Here are 13 crystals that contain tantalum. We want one whose density of states near the Fermi level comes to 0.40 states/eV per atom, within 0.03 states/eV per atom. Candidates are calculated one after another with r2SCAN+SOC in the unnamed plane-wave code. A separate method, PBEsol, was used to relax the structures first. We already know the mean atomic mass of all candidates. Here it is:

| candidate | mean atomic mass (u) |
|---|---|
| TiTaNbC3 (I4mm) | 59.63 |
| TiTaAl6 (C2/m) | 48.84 |
| TaC (WC type) | 96.48 |
| TaAl6W (C2/m) | 65.84 |
| Ta2CN (Imm2) | 96.98 |
| TiTaW2 (P2/m) | 149.12 |
| TaNbAsP (Imm2) | 94.94 |
| TaGe (I-4m2) | 126.79 |
| TaSi3C4 (P3m1) | 39.16 |
| ZrTaCu (I4mm) | 111.91 |
| TaWSi4 (Cmmm) | 79.52 |
| TaInSe4 (Cmmm) | 101.94 |
| TaNbN (P3m1) | 95.95 |

The choice of candidates draws on a trend seen in crystals that contain tantalum. There, a higher mean atomic mass mostly goes with a higher density of states near the Fermi level.

1. Starting with TiTaW2, we get 1.05 states/eV per atom.
2. That is too high, so the next candidate should have a lower mean atomic mass. The choice is TaWSi4, whose mean atomic mass is 79.52 u. It gives 0.22 states/eV per atom.
3. A linear estimate from the last two results points to a mean atomic mass near 94.61 u. The closest remaining candidate is TaNbAsP, with 94.94 u. Its result is 0.14 states/eV per atom.
4. The result for TaNbAsP moved away from the target, against the rule of thumb. So the mean atomic mass is not all that counts. The search goes on. As the result is below the target, TaGe was chosen next for its higher mean atomic mass (126.79 u). This gives 0.53 states/eV per atom.
5. By a linear estimate, the target sits at a mean atomic mass of about 116.17 u. The best match left is ZrTaCu, whose mean atomic mass is 111.91 u. The calculation gives 0.85 states/eV per atom.
6. The guide misleads here. The result for ZrTaCu moved away from the target, showing that the mean atomic mass is not everything. We keep going. As the result exceeds the target, the next candidate should have a lower mean atomic mass. TaNbN, with 95.95 u, gives 0.37 states/eV per atom.

This crystal matches 0.40 states/eV per atom closely enough. The search is over.